The effective electron mass of 8 crystals of two elements is calculated one by one with WC (Quantum ESPRESSO 7.5) until one reaches 0.214 mₑ within 0.008 mₑ. Before the runs, all structures had been relaxed with PBEsol.

Known values of band gap from previous calculations, per candidate:

```
candidate          band gap (eV)
SnO2 (P3_221)              1.720
GeO2 (P3_221)              3.368
InP (zinc blende)          0.524
B6Sb (R-3m)                2.030
SiGe (P-3m1)               0.388
GaP (zinc blende)          1.427
HfO2 (P2_1/c)              3.998
B6P (R-3m)                 2.395
```

For crystals of two elements, earlier results give a trend: where the band gap is larger, the effective electron mass is mostly larger. The choice of candidates follows this.

Run 1, GeO2: effective electron mass 0.405 mₑ. Too high, so the search moves to a smaller band gap. B6Sb, with 2.030 eV, gives 0.219 mₑ. This is the crystal sought. Search closed.